This search looks for a crystal with an effective hole mass of 0.155 mₑ, within 0.030 mₑ, among 11 crystals that contain aluminium. The effective hole mass is calculated with optB86b-vdW in VASP, one candidate at a time.

Each candidate has a band gap from earlier calculations. These values are collected in the following table.

```
candidate	structure	band gap (eV)
AlB2N3	I-4m2	3.3
YAlO3	cubic perovskite	2.9
InAlN2	P3m1	0.9
ScAlN2	P4/mmm	0.7
Al2TeSe	R3m	0.9
AlBN2	P3m1	4.2
Al6SbAs3P2	P3m1	0.5
Al4TeSeS2	P3m1	0.5
Al3Ga3WO12	R3	3.0
AlGaSbP	P222_1	0.4
AlIn2N3	I-4m2	0.5
```

Earlier results for crystals that contain aluminium show that those with a larger band gap mostly have a larger effective hole mass. This guides the choice of candidates.

The first calculation is for AlB2N3. The effective hole mass is 0.803 mₑ. The value exceeds the target. A crystal with a smaller band gap is chosen next: InAlN2, at 0.9 eV. It gives 0.403 mₑ. Since the value is too high, the next crystal needs a smaller band gap. AlGaSbP has a band gap of 0.4 eV. Its calculated value is 0.158 mₑ. The target of 0.155 mₑ is met by this crystal. The search stops after three runs.